The aim is to identify, among 13 crystals that contain potassium, a crystal whose minimum direct gap is 2.64 eV to within 0.20 eV. Candidates are calculated one after another with LDA using ABINIT 10.8.3. The geometries used here were obtained from an earlier relaxation with PBEsol. The mean atomic mass of each candidate is already known and is listed below.

| candidate | mean atomic mass (u) |
|---|---|
| Rb2KBiF6 (Fm-3m) | 53 |
| KBaNbPbO6 (F-43m) | 57 |
| KBaHfNbO6 (F-43m) | 54 |
| K3LiCr2O8 (P-3m1) | 25 |
| KBe2BO3F2 (R32) | 17 |
| KTi2BiO6 (Pmm2) | 44 |
| K3Cr2CuO8 (P-3m1) | 29 |
| KHS (Pmc2_1) | 24 |
| K2TaVO6 (Fm-3m) | 41 |
| K3NaCr2O8 (P-3m1) | 27 |
| KScTi2O6 (Pmm2) | 28 |
| K2TeCl6 (Fm-3m) | 46 |
| KBe2BO3F2 (R-3c) | 17 |

For crystals that contain potassium, earlier results indicate that mean atomic mass and minimum direct gap mostly move in opposite directions. Candidates with a higher mean atomic mass are therefore expected to have a smaller minimum direct gap.

The first calculation, for K2TaVO6, yields 0.67 eV. Too low, so the search moves to a lower mean atomic mass. KHS, with 24 u, gives 2.73 eV. The result is close enough to 2.64 eV, so this is the crystal that was looked for. The search took two runs.